For LaVO4 (I4_1/amd), the pressure giving a lattice parameter a of 7.48 Å (within 0.01 Å) is determined by CHGNet 0.3.0 calculations in the chgnet package. Runs can be made at 0, 1.5, 3 and 4.5 GPa and at no other settings.

We start at 0 GPa and obtain 7.53 Å. As the value is too high and pressure usually shortens the lattice parameters, the next run uses 1.5 GPa. The result is 7.48 Å. The target of 7.48 Å is reached at 1.5 GPa, with 7.48 Å, after two runs.